# Biaxial strain in the plane normal to [001] as a control on the shortest interatomic distance of InAs (zinc blende)

The aim here is to find the biaxial strain in the plane normal to [001] at which InAs (zinc blende) attains a shortest interatomic distance of 2.592 Å, to within 0.002 Å. The shortest interatomic distance is computed with LDA in the unnamed plane-wave code. No settings other than -3, -2.5, -2, -1.5, -1, -0.5, 0, +0.5 and +2 % were considered in the runs.

We begin at 0 %, where the calculation yields 2.609 Å.

The current value is too high, and the physics offers a clear guide here: stretching a crystal usually moves its atoms apart. Following this, the search turns to −1 %, where the value is 2.602 Å.

A linear estimate from the last two results places the target near −2.43 %. We therefore run at −2.5 %, the closest available setting, and obtain 2.591 Å.

This meets the target of 2.592 Å within the tolerance, which concludes the search after three runs.